Among 10 crystals of space group Cmmm, one with an entropy at 298 K of 31.89 J/(K·mol of atoms) is sought, within 0.70 J/(K·mol of atoms). The entropy at 298 K comes from PET-OMAD-S runs in UPET, one candidate after the other. Each candidate's mean nearest-neighbour distance is already known from earlier calculations, as listed below.

```
candidate	mean nearest-neighbour distance (Å)
TaW3	2.7296
TaNbMo2	2.7478
ScAlIn2N4	2.1817
SrCaRu4P4	2.4853
ZrHfCo4Si4	2.3452
Si2SnPbO8	1.8464
SrCaPd4P4	2.4910
Al3Ag	2.8417
HfSi2SnO8	1.8410
Al3Cu	2.7222
```

In earlier results for crystals of space group Cmmm, mean nearest-neighbour distance and entropy at 298 K mostly rise together. A candidate with a larger mean nearest-neighbour distance is therefore expected to have a higher entropy at 298 K.

1. The search starts with SrCaRu4P4, which gives 26.87 J/(K·mol of atoms).
2. The result falls short of the target, so a crystal with a larger mean nearest-neighbour distance follows. TaNbMo2, with 2.7478 Å, gives 32.02 J/(K·mol of atoms).

This crystal meets the target of 31.89 J/(K·mol of atoms), and the search ends after two runs.